This search goes through 11 crystals that contain strontium to find one with an electronic permittivity of 6.4, within 0.1. The electronic permittivity is calculated with r2SCAN+D3(BJ)-ATM in the unnamed plane-wave code, one candidate at a time. Here is the minimum direct gap of every candidate, taken from earlier calculations:

```
candidate          minimum direct gap (eV)
SrCa2As2 (P-3m1)                       2.3
SrTiO3 (I4/mcm)                        2.3
BaSrTe2 (R-3m)                         2.5
SrTiO3 (P4mm)                          2.7
Sr2LaNbO6 (Fm-3m)                      3.6
SrCaTi2O6 (I-42m)                      2.6
SrO (rock salt)                        3.9
Sr2HfGeO6 (Fm-3m)                      5.4
SrF2 (fluorite)                        7.7
Sr2ZrTiO6 (I4/m)                       3.2
Sr2TiO4 (I4/mmm)                       2.6
```

For crystals that contain strontium, earlier results show a common pattern: when the minimum direct gap is larger, the electronic permittivity is mostly lower. Let's use that to pick candidates.

We begin with SrO. Its calculated electronic permittivity is 3.5. Because the result is too low, we choose SrCa2As2, whose minimum direct gap of 2.3 eV is smaller. Its result is 6.4. This is the crystal we were looking for, so the search is finished.